Screening crystals that contain selenium for minimum direct gap

This section identifies which of 14 crystals that contain selenium has a minimum direct gap of 0.82 eV, within 0.05 eV. The minimum direct gap is calculated for one candidate at a time with r2SCAN+rVV10 in VASP. The calculations start from structures that had already been relaxed with r2SCAN+D3(BJ). The table below lists the candidates together with their known mean atomic mass.

```json
[
  {"candidate": "WSe3", "structure": "P4/mbm", "mean atomic mass (u)": 105.19},
  {"candidate": "H2SeO4", "structure": "P2_12_12_1", "mean atomic mass (u)": 20.71},
  {"candidate": "Sb2Te2Se", "structure": "R3m", "mean atomic mass (u)": 115.54},
  {"candidate": "SnSeS", "structure": "P2/m", "mean atomic mass (u)": 76.58},
  {"candidate": "Sn3Se5S", "structure": "P31m", "mean atomic mass (u)": 87.01},
  {"candidate": "InSe", "structure": "P-6m2", "mean atomic mass (u)": 96.90},
  {"candidate": "Hf2Sn2SeS7", "structure": "P3m1", "mean atomic mass (u)": 74.82},
  {"candidate": "ZnHgSe2", "structure": "R3m", "mean atomic mass (u)": 105.98},
  {"candidate": "Ga6Te2Se3S", "structure": "Cm", "mean atomic mass (u)": 78.54},
  {"candidate": "HfTiSe2S2", "structure": "P2/m", "mean atomic mass (u)": 74.74},
  {"candidate": "WMo3Se2S6", "structure": "Pm", "mean atomic mass (u)": 68.50},
  {"candidate": "In4Se3S", "structure": "Cm", "mean atomic mass (u)": 91.03},
  {"candidate": "MoSeS", "structure": "P3m1", "mean atomic mass (u)": 68.99},
  {"candidate": "HfTiSe2S2", "structure": "Pm", "mean atomic mass (u)": 74.74}
]
```

The choice of candidates rests on a trend seen in earlier results for crystals that contain selenium, where a higher mean atomic mass mostly comes with a smaller minimum direct gap.

1. The first candidate is ZnHgSe2, with a minimum direct gap of 0.21 eV.
2. This is too low, so a crystal with a lower mean atomic mass is taken next: In4Se3S, whose mean atomic mass is 91.03 u. It gives 0.90 eV.
3. The last two results, taken on a straight line, point to a mean atomic mass of about 92.76 u. The closest remaining crystal, InSe with 96.90 u, gives 0.79 eV.

With its result inside the tolerance, this crystal is the one sought, and no further candidates are examined.